Finding a target band gap for CaCl2 (R-3m) by varying the number of layers

At which number of layers does the band gap of CaCl2 (R-3m) reach 7.131 eV, within 0.030 eV? We answer this with calculations using HSE06@PBE in GPAW 26.7.0. The structures used here were relaxed beforehand with rev-vdW-DF2, another method. Runs are available at 1, 2, 3 and 5 layers and at no other settings.

Our starting point is 1 layer, which gives 7.560 eV.

The value from the first run, made at the end of the range, is too high. The remaining settings all lie on one side, so 2 layers comes next. It yields 7.244 eV.

The last step went the right way but not far enough, so we go further, to 3 layers. This gives 7.112 eV.

That is within the tolerance, and no further runs are needed.

The table below lists every run described above, in the order in which it was made.

```
layers  band gap (eV)
1               7.560
2               7.244
3               7.112
```